The volume per atom of TiCo6SiGe5 (P-6m2) is to be brought to 12.67 Å³ (tolerance 0.01 Å³) by varying the strain along [0001] under uniaxial stress. Each run uses PBE in VASP. Runs can be set up at -2, -1, 0, +1 and +2 %. Intermediate settings are not possible.

At -1 % the first run gives 12.72 Å³.

So far the value is too high. The next run uses -2 %, chosen because stretching a crystal usually gives it more volume. It gives 12.68 Å³. The target was 12.67 Å³, and this result is within tolerance. Done.